This search uses PET-OMat-S in UPET 0.3.1 to find out at which biaxial strain in the (010) plane the mean nearest-neighbour distance of TiSiO4 (Cmmm) comes to 1.864 Å, within 0.003 Å. Runs can be done only at -1.6, -0.8, 0, +0.8 and +1.6 %, and at no other settings.

At 0 %, the first result is 1.840 Å. So far the result is too low, and stretching a crystal usually moves its atoms apart. That points to +0.8 %, and the run there gives 1.851 Å.

Using a straight line through the two latest runs, the estimate is about +1.75 %. The nearest setting available is +1.6 %. Result: 1.863 Å. The run at +1.6 % gives 1.863 Å and meets the target. The search took three runs in total.